Selecting crystals of space group Pm by band gap

This entry searches 8 crystals of space group Pm for a band gap of 4.2 eV within 0.1 eV. Each candidate is calculated in turn with HSE06@PBE in GPAW 26.7.0. Before these calculations, all structures had been relaxed with PBEsol.

The mean atomic mass is already known for each candidate:

\begin{tabular}{lr}
\hline
candidate & mean atomic mass (u) \\
\hline
ZrSiGeSnO8 & 37 \\
Si2PbN4 & 46 \\
K8Si3SnO12 & 29 \\
MgZnCd2O4 & 47 \\
Ga6SbAsP4 & 62 \\
GaAlSb2 & 85 \\
AlGa5P6 & 47 \\
MgZnCd2Se4 & 79 \\
\hline
\end{tabular}

In earlier results for crystals of space group Pm, those whose mean atomic mass is higher mostly have a smaller band gap. The selection follows this rule, restricted to crystals of space group Pm. AlGa5P6 comes first and gives 2.2 eV. This is too low, so a crystal with a lower mean atomic mass is next: K8Si3SnO12, with 29 u. It gives 4.8 eV. By linear estimate from the last two results, the target lies near a mean atomic mass of 33 u. The closest remaining candidate, ZrSiGeSnO8 at 37 u, gives 3.7 eV. No untried candidate has a mean atomic mass between 29 u and 37 u, the interval indicated by the search rule and the results obtained. The search stopped after three runs. Closest value: 3.7 eV, for ZrSiGeSnO8.